We sought the biaxial strain in the (0001) plane at which the mean nearest-neighbour distance of Al2CdSnO6 (P-3m1) reaches 1.9075 Å, within 0.0008 Å, using LDA calculations in CP2K 2026.2. Runs can be carried out only at -1.5, -0.75, 0, +0.75 and +1.5 %, with no intermediate settings.

Starting at 0 %, we obtain 1.9045 Å.

It is known that stretching a crystal usually moves its atoms apart. As the value reached so far is too low, the search moves to the side this points to, where +0.75 % gives 1.9080 Å.

This agrees with the target of 1.9075 Å within the tolerance, and the search therefore ends here.

Interpolation between the runs places the setting for exactly 1.9075 Å at roughly +0.643 %.